We are looking among 12 crystals of space group Imm2 that contain phosphorus for one with a minimum optical phonon frequency of 51.92 cm⁻¹, give or take 2.00 cm⁻¹. Candidates are calculated one by one with PBE in VASP.

The bulk modulus for each candidate is already known from earlier calculations:

\begin{tabular}{lr}
\hline
candidate & bulk modulus (GPa) \\
\hline
Ga3In2P5 & 68.2 \\
Al3SbAsP & 64.4 \\
In3AsP2 & 55.0 \\
Ga5Sb2As2P & 55.2 \\
In5SbAs2P2 & 49.0 \\
Al4GaAs2P3 & 75.1 \\
In5AsP4 & 58.8 \\
Al2Ga3AsP4 & 75.8 \\
TaNbP2 & 196.4 \\
In3SbP2 & 50.0 \\
In3SbAsP & 46.7 \\
Al5SbAs3P & 65.6 \\
\hline
\end{tabular}

For crystals of space group Imm2 that contain phosphorus, earlier results point to a trend: the bulk modulus and the minimum optical phonon frequency mostly rise together. So a higher bulk modulus suggests a higher minimum optical phonon frequency, and we pick accordingly. First up is Al5SbAs3P, with a minimum optical phonon frequency of 60.22 cm⁻¹. That is too high, so we move to a crystal with a lower bulk modulus: Ga5Sb2As2P, at 55.2 GPa. It gives 51.07 cm⁻¹. So this is the one, and the search ends here.